The aim here is to find the biaxial strain in the (001) plane at which the volume per atom of CsPbF3 (cubic perovskite) equals 23.93 Å³ to within 0.07 Å³. The calculations use PBE as implemented in VASP 6.6.1. Calculations are available only at -2, -1, 0, +1 and +2 %.

The first run, at 0 %, gives 23.54 Å³.

So far the value is too low. It is known that stretching a crystal usually gives it more volume. The next run accordingly used +2 % and obtained 24.28 Å³.

A linear estimate from the last two runs places the target near +1.1 %. The closest setting that can be used is +1 %, and it yields 23.90 Å³.

With this result inside the tolerance, the search is complete.